Exercise: at which biaxial strain in the (0001) plane does the strain normal to the plane of TaV2MoCN3 (P3m1) reach -0.997 %, within 0.100 %? We answer this with r2SCAN calculations in the unnamed code. Consider only -2.4, -1.2, +1.2 and +2.4 %, since runs at any other setting are not possible here.

The run at +1.2 % returns -0.502 %. The value so far is too high. Since a crystal that is stretched in a plane usually gets thinner across it, the next setting is +2.4 %. It gives -1.001 %. The tolerance is satisfied, and the search is complete. The exact value -0.997 % corresponds, by interpolation between runs, to about +2.39 %.